The aim was to identify which of 8 crystals that contain oxygen had a bulk modulus of 97.67 GPa within 1.00 GPa. Candidates were calculated one after the other with PBE in VASP.

Values of the volume per atom from earlier calculations were available for all candidates and are given below.

```
candidate  structure  volume per atom (Å³)
TiO            Pm-3m                 11.34
TiGeO4         F-43m                 23.14
ZrGe2SnO6     P4/mmm                 13.71
Sc2InCuO4      P-6m2                 13.95
ScGa2BiO6         R3                 11.84
Sr2ZrTiO6     P4/mmm                 13.39
Sc2SiGeO7         Cm                 12.32
Mg4SnPbO8      F-43m                 11.98
```

Among crystals that contain oxygen, a larger volume per atom had mostly gone with a lower bulk modulus in earlier results, and this was used to select the next candidate.

The search started with TiO and obtained 206.50 GPa. Since the value exceeded the target, the next candidate was chosen with a larger volume per atom. The calculation for Sc2InCuO4 (13.95 Å³) yielded 123.57 GPa. The result exceeded the target, so a candidate with a larger volume per atom was calculated next. For TiGeO4, with 23.14 Å³, the result was 97.14 GPa. The result met the target of 97.67 GPa within the tolerance, and this crystal was taken as the one sought.